# Finding a target band gap among crystals of space group P4/nmm that contain arsenic

The task is to find which of 8 crystals of space group P4/nmm that contain arsenic has a band gap of 1.042 eV, within 0.040 eV. We calculate the band gap for one candidate at a time with LDA in SIESTA.

From earlier calculations we already know the mean nearest-neighbour distance of every candidate. The values are collected here:

```
candidate	mean nearest-neighbour distance (Å)
NaMgAs	2.7441
NaZnAs	2.6891
KMgAs	2.9153
SrCdAsF	2.5912
TiVAs	2.5208
NaFeAs	2.5110
ZnSbAsO	2.4044
BaZnAsF	2.5711
```

Among crystals of space group P4/nmm that contain arsenic, a larger mean nearest-neighbour distance mostly goes with a larger band gap, according to earlier results. That helps us decide which candidate to try.

Our first candidate, KMgAs, gives a band gap of 1.266 eV.

To bring the result down, we choose NaMgAs, whose mean nearest-neighbour distance of 2.7441 Å is smaller. Its result is 1.061 eV.

Its value is close enough to 1.042 eV, which makes it the crystal we wanted. The search took two runs.